### Finding a crystal with a chosen in-plane Young's modulus among sheets that contain indium

In this example we had 8 sheets that contain indium and wanted to find one with an in-plane Young's modulus of 57.9 N/m, within 2.0 N/m. We calculated the in-plane Young's modulus with MACE-MPA-0 in MACE 0.3.16, one candidate at a time. The mean nearest-neighbour distance of each candidate was already known from earlier calculations. We listed these values in the table below.

| candidate | mean nearest-neighbour distance (Å) |
|---|---|
| ZnIn2O4 | 2.0627 |
| InBiPF | 2.5939 |
| Ga3InSe4 | 2.5252 |
| InBiPBr | 2.8639 |
| ZnIn2Se4 | 2.5870 |
| InBiPI | 2.9162 |
| InBiPCl | 2.7964 |
| ZnIn2S4 | 2.4432 |

Among sheets that contain indium, a larger mean nearest-neighbour distance had mostly gone together with a lower in-plane Young's modulus in earlier results. This pattern helped us decide which candidate to try. As the first candidate we took InBiPBr. The result was 22.9 N/m. The last value was too low, so we looked for a smaller mean nearest-neighbour distance. With 2.5939 Å, InBiPF fit, and it gave 36.7 N/m. The result was below the target. We therefore picked ZnIn2S4, with a smaller mean nearest-neighbour distance of 2.4432 Å, and got 78.7 N/m. A straight line through the last two results gave about 2.5178 Å for the mean nearest-neighbour distance we needed. The closest candidate still available was Ga3InSe4, at 2.5252 Å, and it gave 58.5 N/m. The value lay within the tolerance, so this crystal was the one, and the search was complete after four runs.